This search uses PBE in SIESTA 5.4.2 to calculate the minimum direct gap of 11 crystals that contain carbon, one at a time, until one comes to 4.07 eV within 0.10 eV. From previous calculations, the mean nearest-neighbour distance of every candidate is known. The table lists them.

| candidate | structure | mean nearest-neighbour distance (Å) |
|---|---|---|
| SnC | zinc blende | 2.2213 |
| Cs4AgRhC4 | P-3m1 | 2.2701 |
| SiC | wurtzite | 1.9023 |
| SiC | Imm2 | 1.7932 |
| Si4SnC5 | I-4m2 | 1.9432 |
| ZrSiC2 | R3m | 1.9906 |
| SiSn3C4 | P-43m | 2.0490 |
| SnC | wurtzite | 2.2169 |
| Cu4SiCS6 | C2 | 2.0349 |
| SiCO4 | P6_3 | 1.4284 |
| Ca2SiCO6 | R32 | 1.6274 |

Previous results for crystals that contain carbon point to a simple pattern. Where the mean nearest-neighbour distance is larger, the minimum direct gap is mostly smaller, and the search follows that.

The first candidate is SiSn3C4, with a minimum direct gap of 1.71 eV. The result is below the target. Moving to a smaller mean nearest-neighbour distance, we try SiC (Imm2) (1.7932 Å), which gives 1.18 eV. Against the rule of thumb, SiC (Imm2) took the result further from the target. Clearly mean nearest-neighbour distance is not the whole story, and we continue. Since the value falls short, we turn to SiCO4, with a smaller mean nearest-neighbour distance of 1.4284 Å. The result is 6.29 eV. A linear estimate from the last two results points to a mean nearest-neighbour distance of about 1.5869 Å. The closest remaining candidate is Ca2SiCO6 (1.6274 Å), which gives 4.00 eV. That matches 4.07 eV closely enough, so this crystal is the one.